# ZnTe (zinc blende): the biaxial strain in the (001) plane needed for a wanted volume per atom

Using Stillinger-Weber in LAMMPS, I look for the biaxial strain in the (001) plane at which ZnTe (zinc blende) reaches a volume per atom of 28.295 Å³, within 0.040 Å³. I can run calculations only at the following settings: -0.8, 0, +0.8 and +1.6 %.

I start at +0.8 % and obtain 28.590 Å³. The value so far is too high. Since stretching a crystal usually gives it more volume, I moved to 0 %, which gives 28.387 Å³. That moved toward the target without reaching it. The next run is further on, at −0.8 %, and gives 28.182 Å³. The search ends without a match. Results for −0.8 % and 0 %, adjacent settings, fall on either side of 28.295 Å³, and both are outside the tolerance. 0 % comes closest at 28.387 Å³. Interpolating linearly between them, I estimate the target setting at about −0.36 %.